**Which pressure yields the wanted volume per atom in MgGaAgPt (F-43m)**

Which pressure gives MgGaAgPt (F-43m) a volume per atom of 15.474 Å³? A deviation of up to 0.040 Å³ is accepted. The volume per atom is calculated with PBEsol in GPAW 26.7.0. The available settings are 0, 2, 4 and 8 GPa. No others can be computed.

The first setting tried is 0 GPa. It yields 15.916 Å³.

The result is too high, and pressure lowers the volume per atom. So 4 GPa is the next setting. It yields 15.454 Å³.

Close enough to the target of 15.474 Å³. The search ends after two runs.

Between the runs, interpolation gives about 3.83 GPa for exactly 15.474 Å³.